# Screening films that contain hafnium for a given ionisation energy

Using PBE0@PBE in GPAW 26.7.0, we calculate the ionisation energy of 11 films that contain hafnium one by one until a value of 7.02 eV, within 0.10 eV, is found. Prior to these calculations, the structures were relaxed with PBE.

For each candidate, the band gap from earlier calculations is given below.

| candidate | crystal structure | film | band gap (eV) |
|---|---|---|---|
| HfSiO4(110) | F-43m | 11.7 Å | 3.34 |
| HfAlN2F(11-20) | P-6m2 | 6.6 Å | 1.93 |
| Li2HfN2(10-11) | P-3m1 | 7.5 Å | 2.77 |
| HfGeTe4(110) | Cmc2_1 | 11.5 Å | 1.58 |
| HfO2(100) | P4_2/nmc | 9.0 Å | 5.47 |
| HfGeO4(001) | I4_1/a | 5.3 Å | 5.85 |
| ZrHfO4(100) | P2_1 | 15.3 Å | 6.09 |
| Sr2HfO4(010) | Pbam | 5.2 Å | 4.65 |
| HfSnS4(110) | I4_1/a | 4.4 Å | 2.92 |
| MgHf2O5(001) | Cmcm | 15.7 Å | 5.93 |
| HfSnO4(010) | P2_1/m | 3.5 Å | 5.22 |

Earlier results for films that contain hafnium show that those with a larger band gap mostly have a higher ionisation energy. This guides the choice of candidates.

HfGeO4(001) is calculated first and gives an ionisation energy of 9.09 eV.

Since the result exceeds the target, the next candidate has a smaller band gap. This is HfSiO4(110) (3.34 eV), which gives 7.21 eV.

Drawing a straight line through the last two points gives a band gap of about 3.09 eV for the target. HfSnS4(110), with 2.92 eV, is the nearest of those left and gives 6.97 eV.

The search is thus complete after three runs, with this crystal as the result.